# Searching among crystals that contain hydrogen for a chosen density

Which of 11 crystals that contain hydrogen has a density of 3.743 g/cm³, within 0.100 g/cm³? To answer this, the density of one candidate after another is calculated with optB88-vdW in SIESTA.

The following table lists the candidates together with their known mean atomic mass.

```json
[
  {"candidate": "Mg2RuH6", "structure": "Fm-3m", "mean atomic mass (u)": 17.30},
  {"candidate": "H5C7", "structure": "P2_1", "mean atomic mass (u)": 7.43},
  {"candidate": "Ba2RuH6", "structure": "Fm-3m", "mean atomic mass (u)": 42.42},
  {"candidate": "MgCdHF3", "structure": "Cmcm", "mean atomic mass (u)": 32.45},
  {"candidate": "CoH2O2", "structure": "P-3m1", "mean atomic mass (u)": 18.59},
  {"candidate": "SrH4O3", "structure": "Pmc2_1", "mean atomic mass (u)": 17.46},
  {"candidate": "Mg2H2O3", "structure": "P-3m1", "mean atomic mass (u)": 14.09},
  {"candidate": "BaCdFeH6", "structure": "F-43m", "mean atomic mass (u)": 34.63},
  {"candidate": "LiLaH2F2", "structure": "R3m", "mean atomic mass (u)": 30.98},
  {"candidate": "LaHO", "structure": "Fddd", "mean atomic mass (u)": 51.97},
  {"candidate": "Mg2OsH6", "structure": "Fm-3m", "mean atomic mass (u)": 27.21}
]
```

In earlier results for crystals that contain hydrogen, candidates with a higher mean atomic mass have mostly had a higher density. This is used here to narrow the choice.

The first candidate is Mg2OsH6, and its density comes out as 5.467 g/cm³.

The result lies above the target, so the next choice is H5C7, with a lower mean atomic mass of 7.43 u. This gives 1.351 g/cm³.

A straight line through the last two results puts the target at a mean atomic mass of about 18.93 u. Of the crystals left, CoH2O2 comes nearest (18.59 u), and it gives 3.984 g/cm³.

A straight line through the last two results puts the target at a mean atomic mass of about 17.57 u. Of the candidates left, SrH4O3 (17.46 u) comes nearest, and it gave 3.137 g/cm³.

No untried candidate has a mean atomic mass between 17.46 u and 18.59 u, which is the range that the results and the search rule point to. The nearest value found was 3.984 g/cm³, for CoH2O2. For this reason the search is closed without a match.